Among 8 point defects in crystals that contain nitrogen, we look for a substitution energy of 1.62 eV, within 0.20 eV. The substitution energy of each candidate is calculated in turn, with r2SCAN in the unnamed plane-wave code. From earlier calculations we already know the change in volume per atom of every candidate. These values are collected in the following table.

| candidate | crystal structure | defect | change in volume (%) |
|---|---|---|---|
| WMoN2 | P-3m1 | V-doped, cell of 36 atoms | -0.72 |
| Zr3InN2 | P6_3/mmc | B-doped, cell of 36 atoms | 1.32 |
| HfTiNbN3 | Imm2 | P-doped, cell of 30 atoms | 3.75 |
| BN | wurtzite | Cl-doped, cell of 72 atoms | 2.37 |
| Mg2TaN3 | C2/m | Mo-doped, cell of 36 atoms | -0.05 |
| Zr2NbC2N | P-3m1 | Mo-doped, cell of 24 atoms | -0.71 |
| CrMo3N4 | P-3m1 | Al-doped, cell of 32 atoms | 0.20 |
| Hf3Ge3N8 | Imm2 | C-doped, cell of 28 atoms | 1.35 |

Earlier results for point defects in crystals that contain nitrogen suggest a trend: a larger change in volume per atom usually comes with a higher substitution energy. The choice of candidates follows this trend.

Our first calculation is for V-doped WMoN2, with a result of -2.02 eV. That is too low, so we turn to a crystal with a larger change in volume per atom: Al-doped CrMo3N4, with 0.20 %. It gives -0.94 eV. Fitting a straight line through the last two points, we aim for a change in volume per atom of about 2.38 %. That leads us to Cl-doped BN (2.37 %), which gives 13.66 eV. The result is above the target, so the next candidate should have a smaller change in volume per atom. We take B-doped Zr3InN2, whose change in volume per atom is 1.32 %, and get 2.08 eV. After four runs, the search ends without a match. The results so far, together with the rule that guided the search, place the wanted crystal at a change in volume per atom between 0.20 % and 1.32 %, but none of the untried candidates falls in that range. The closest result was that of B-doped Zr3InN2, at 2.08 eV.